At what pressure is the phonon-limited hole mobility at 300 K of BAs (zinc blende) equal to 2080.0 cm²/(V s), within 8.0 cm²/(V s)? We answer with PBEsol runs in Quantum ESPRESSO. Mobilities combine HSE06 bands (VASP) with GGA electron–phonon couplings (Quantum ESPRESSO). The available settings are limited to 0, 4, 8, 12 and 16 GPa.

We begin at 16 GPa and obtain 2019.6 cm²/(V s).

The first run, at an end of the range, falls short, so the remaining candidates all lie on one side of it. The next, 8 GPa, yields 2095.6 cm²/(V s).

Between 8 GPa and 16 GPa the result crosses the target, so the next setting is 12 GPa. It gives 2057.7 cm²/(V s).

The search ends without a match: 8 GPa and 12 GPa are neighbouring settings whose results bracket 2080.0 cm²/(V s), yet both miss the tolerance. Closest is 8 GPa (2095.6 cm²/(V s)). Linear interpolation places 2080.0 cm²/(V s) at about 9.6 GPa.